The task is to find, among 12 crystals of space group P3m1 that contain nitrogen, a crystal with a longitudinal speed of sound of 6.6 km/s, to within 0.2 km/s. Each candidate is calculated separately with MACE-MPA-0 in MACE. Each candidate's mean atomic mass is already available. The table lists it.

\begin{tabular}{lr}
\hline
candidate & mean atomic mass (u) \\
\hline
HfWN & 125.45 \\
AlWN2 & 59.71 \\
Al2Ga4PN5 & 36.16 \\
Ti2NbCN2 & 38.11 \\
V3Al2MoN2 & 41.34 \\
GaIn3As2N2 & 74.01 \\
TaNb4CN4 & 62.06 \\
ScGaN2 & 35.67 \\
ZrWN & 96.36 \\
TaV4CN4 & 45.28 \\
AlB3P2N2 & 18.67 \\
AlGa2N3 & 34.74 \\
\hline
\end{tabular}

For crystals of space group P3m1 that contain nitrogen, earlier results link a higher mean atomic mass to a lower longitudinal speed of sound in most cases. The choice of candidates follows this rule.

1. We start with AlGa2N3 and obtain a longitudinal speed of sound of 7.6 km/s.
2. This is too high, so the next candidate has a higher mean atomic mass: AlWN2, with 59.71 u. It gives 6.1 km/s.
3. Drawing a straight line through the last two results gives a mean atomic mass of about 51.39 u for the target. Next, then, is TaV4CN4 (45.28 u), with 7.3 km/s.

The earlier results narrow the wanted mean atomic mass to the range from 45.28 u to 59.71 u. None of the candidates not yet computed lies inside it, so the search stops here. The result closest to 6.6 km/s was that of AlWN2, 6.1 km/s.